In this exercise, we look for the strain along [1-100] under uniaxial stress at which ZrSiC2 (P3m1) has a volume per atom of 13.46 Å³, to within 0.01 Å³. The calculations use PBE in VASP. You can only run the calculation at the following settings: 0, +1, +2 and +3 %.

Starting at +2 %, we obtain 13.60 Å³. At this point the result is too high, and stretching a crystal usually gives it more volume. The search therefore continues with +1 %, which yields 13.53 Å³. Fitting a straight line through the last two runs gives about 0.0 % for the target. The next run is therefore at 0 %, the nearest available setting, and gives 13.46 Å³. That meets the target of 13.46 Å³ within the tolerance, and the search ends.